Which of the crystals of space group P3m1 has the wanted density

Search over 13 crystals of space group P3m1. Target density: 3.662 g/cm³ within 0.200 g/cm³. Each candidate is a separate PBE calculation in VASP 6.6.1.

The table lists the mean atomic mass of all candidates, known beforehand.

| candidate | mean atomic mass (u) |
|---|---|
| W3MoN4 | 88 |
| GaIn2Sb2As | 103 |
| Hg8Te3SeS4 | 137 |
| Al3GaP2N6 | 25 |
| LaTiAl2O6 | 34 |
| EuCd2SbAs | 115 |
| Nb2Mo2CN3 | 54 |
| AlCoAg | 65 |
| B2AsN | 28 |
| KNa3Au8 | 140 |
| Ti2SiCN2 | 27 |
| In2CuSn | 103 |
| CdGePN | 58 |

For crystals of space group P3m1, earlier results link mean atomic mass and density. A higher mean atomic mass mostly means a higher density. The next candidate is chosen on that basis.

The search starts with EuCd2SbAs, which gives 6.829 g/cm³. The result is above the target. AlCoAg has a lower mean atomic mass (65 u) and is tried next. It gives 7.386 g/cm³. The result for AlCoAg moved away from the target, against the rule of thumb. The mean atomic mass is not all that counts. The search goes on. To lower the result, Al3GaP2N6 is chosen for its lower mean atomic mass of 25 u. It gives 3.635 g/cm³. This is the crystal the search was for. The search ends.